Objective: a minimum direct gap of 3.13 eV ± 0.01 eV for ScInO3 (R32), reached by adjusting the strain along [11-20] under uniaxial stress. Method: PBEsol, run in GPAW 26.7.0. Calculations are restricted to the settings -0.8, 0, +0.8 and +1.6 %.

A first run at 0 % gives a value of 3.09 eV. This is too low, and the direction is not yet known. A second run at +0.8 % gives 3.05 eV. By a linear estimate the target lies at about -0.80 %. The nearest setting, -0.8 %, is run next and gives 3.13 eV. The search ends here, since the result is close enough to the target. Total: three runs.